Using GPAW at the HSE06@PBE level, I search for the biaxial strain in the (001) plane that brings the minimum direct gap of Ga2In6Se5S3 (Pm) to 1.58 eV, with a tolerance of 0.02 eV. The geometries come from an earlier relaxation with PBE+D3(BJ), not from the method used for the properties. Calculations were feasible at -2.4, -1.6, -0.8 and 0 % and at no other setting.

I begin at 0 %, where I find 1.24 eV. I began at an extreme of the setting range and obtained a value below the target. That left settings on one side only, and I continued with -1.6 %, which yielded 1.57 eV. This matches the target of 1.58 eV within the tolerance, so I stopped the search after two runs.